Which of 13 crystals of space group Pm-3m has a mean nearest-neighbour distance of 3.2392 Å, within 0.0500 Å? The mean nearest-neighbour distance is calculated for one candidate at a time, with PBEsol in VASP 6.6.1. For every candidate, the mean atomic mass is already available:

| candidate | mean atomic mass (u) |
|---|---|
| ZnIn3Se3S | 84.85 |
| Mn3InC | 58.33 |
| Ca3AsN | 41.83 |
| La4Bi3Sb | 163.04 |
| CaGa6 | 65.49 |
| Sr3BiAs | 109.35 |
| Ta3VC4 | 80.23 |
| K3IO | 52.04 |
| Co3InN | 61.13 |
| Fe3SnC | 59.65 |
| La4P3S | 85.08 |
| La3ScN | 95.14 |
| Bi | 208.98 |

Earlier results for crystals of space group Pm-3m show that a higher mean atomic mass mostly goes with a larger mean nearest-neighbour distance. We use this to choose.

1. Mn3InC is calculated first. Its mean nearest-neighbour distance is 2.0899 Å.
2. That is too low. So a crystal with a higher mean atomic mass is next: La4Bi3Sb, with 163.04 u. It gives 3.2645 Å.

This is the crystal we were looking for.